Among 9 crystals that contain sodium, we look for an effective electron mass of 0.78 mₑ, within 0.03 mₑ. Calculations with GLLB-SC in GPAW 26.7.0 test the candidates one after another. The geometry was not relaxed here. That step used PBEsol beforehand. The band gap of every candidate is known from earlier calculations. Here they are.

| candidate | structure | band gap (eV) |
|---|---|---|
| Cs2NaInCl6 | Fm-3m | 5.94 |
| NaAlTe2 | I4/mcm | 2.66 |
| NaNbO3 | R3m | 4.50 |
| Na2Ga2Te3Se | Fmm2 | 1.08 |
| Na2SiO3 | Cmc2_1 | 7.99 |
| NaO | P6_3/mmc | 4.55 |
| Na2PdC2 | P-3m1 | 2.26 |
| NaGaO2 | R-3m | 6.03 |
| Cs2NaYCl6 | Fm-3m | 8.76 |

For crystals that contain sodium, earlier results help. When the band gap is larger, the effective electron mass is mostly larger as well. The choice follows this trend.

The first candidate is Na2Ga2Te3Se. Its effective electron mass comes out at 0.25 mₑ. Below target, so the search turns to a larger band gap. NaO has 4.55 eV and gives 0.97 mₑ. The linear estimate is a band gap of about 3.63 eV. Nearest among the rest is NaNbO3, with 4.50 eV. Its result is 0.79 mₑ. It meets the tolerance. This crystal is the answer, found after three runs.